At which thickness of a film with (110) faces does the density of states near the Fermi level of HfPd2 (I4/mmm) reach 0.552 states/eV per atom, within 0.003 states/eV per atom? Calculations with PBE in Quantum ESPRESSO 7.5 answer this. Runs could be performed at 4.8, 7.3, 9.7 and 12.1 Å and at no other settings.

The search begins at 4.8 Å, which gives 0.631 states/eV per atom. With the first run placed at the extreme end of the range and its result too high, the search could only move in one direction. 9.7 Å was therefore tried next, giving 0.551 states/eV per atom. Since this is within the tolerance of the target value, the search was complete after two runs.